At which biaxial strain in the (001) plane does the density of P3N5 (Imm2) reach 3.587 g/cm³ within 0.010 g/cm³? Determined by calculations with PBEsol+D3(BJ) in SIESTA. Of all settings, only -2.4, -1.2, 0, +1.2 and +2.4 % can be used for runs.

At 0 % the value is 3.731 g/cm³.

+2.4 % comes next, because the value is too high and stretching a crystal usually lowers its density. It yields 3.586 g/cm³.

That matches 3.587 g/cm³ within tolerance, and the search stops here, after two runs.

Exactly 3.587 g/cm³ lies at about +2.38 %, interpolated between runs.